We search for the share of Mg replaced by Zn that brings the mean nearest-neighbour distance of MgO (rock salt) to 2.166 Å ± 0.002 Å, using SevenNet-0 in SevenNet. The accessible settings are limited to 0, 25, 50, 75 and 100 %.

Starting from 50 % gives 2.146 Å. The value is too low, but a single point gives no direction. At 0 % the result is 2.127 Å. The change was in the wrong direction. A run at 75 %, on the opposite side, yields 2.159 Å. The last two runs, joined by a straight line, point to about 91 %. At 100 %, the nearest setting available, the result is 2.167 Å. That matches the target of 2.166 Å within the tolerance, and the search stops here.

Below is a list of all runs, from first to last.

| share replaced (%) | mean nearest-neighbour distance (Å) |
|---|---|
| 50 | 2.146 |
| 0 | 2.127 |
| 75 | 2.159 |
| 100 | 2.167 |